Finding the biaxial strain in the plane normal to [001] that gives AlN (zinc blende) a chosen band gap

The question is which biaxial strain in the plane normal to [001] gives AlN (zinc blende) a band gap of 3.85 eV, with a tolerance of 0.01 eV. Runs with r2SCAN in the unnamed plane-wave code settle it. Our calculations admit no settings other than -3, -2.5, -2, -1.5, -1, -0.5 and 0 %.

We begin at 0 % and obtain 3.94 eV. An extreme setting starts the search, and its result exceeds the target. This leaves candidates on one side only. Among them, -1 % comes next and gives 3.88 eV. From a linear estimate through the last two points, the target lies at about -1.50 %. At -1.5 %, the closest available setting, the calculation gives 3.85 eV. Here the result reaches the target of 3.85 eV within the tolerance, and the search ends.

The table that follows records each of these runs, arranged in the order in which they took place.

| strain (%) | band gap (eV) |
|---|---|
| 0 | 3.94 |
| -1 | 3.88 |
| -1.5 | 3.85 |